At which pressure does the density of Cu3Au (Cu3Au type) attain 13.4 g/cm³, within a tolerance of 0.1 g/cm³? This question is addressed by r2SCAN calculations in VASP. The set of settings at which runs were possible comprises 0, 4, 8, 12 and 16 GPa and no others.

At 0 GPa, the first result is 12.3 g/cm³. The current value is too low. As pressure raises the density, the appropriate next setting is 8 GPa, for which the calculation returned 12.9 g/cm³. A linear estimate from the last two runs gives about 14.7 GPa. The nearest setting that can be used is 16 GPa, yielding 13.3 g/cm³. With this result inside the tolerance, the search is complete after three runs in total.

All runs described above are collected in the table below, in chronological order.

| pressure (GPa) | density (g/cm³) |
|---|---|
| 0 | 12.3 |
| 8 | 12.9 |
| 16 | 13.3 |